Finding a crystal with a target mean nearest-neighbour distance among crystals of space group C2/m

In this example we have 10 crystals of space group C2/m and want to find one whose mean nearest-neighbour distance is 2.596 Å, within 0.040 Å. The mean nearest-neighbour distance is calculated for one candidate at a time, using rev-vdW-DF2 in VASP. Before calculating anything, we collect the known mean atomic mass of every candidate in a table.

\begin{tabular}{lr}
\hline
candidate & mean atomic mass (u) \\
\hline
AlB2N3 & 15 \\
Sb2AsSe2 & 95 \\
Ga2SeS & 63 \\
MoTeSe & 101 \\
Ti2VTe2S4 & 59 \\
MnSbTe3 & 112 \\
GaB2N3 & 22 \\
PdGeS3 & 55 \\
B3AsN2 & 23 \\
InB2N3 & 30 \\
\hline
\end{tabular}

To choose among the candidates, we rely on earlier results for crystals of space group C2/m. In those, a higher mean atomic mass has mostly been accompanied by a larger mean nearest-neighbour distance. A first calculation for GaB2N3 gives 1.499 Å. To bring the value up toward the target, we pick a crystal with a higher mean atomic mass, namely Sb2AsSe2 with 95 u. It yields 2.615 Å. That is close enough to 2.596 Å, which makes this crystal the one we wanted. We needed two runs to find it.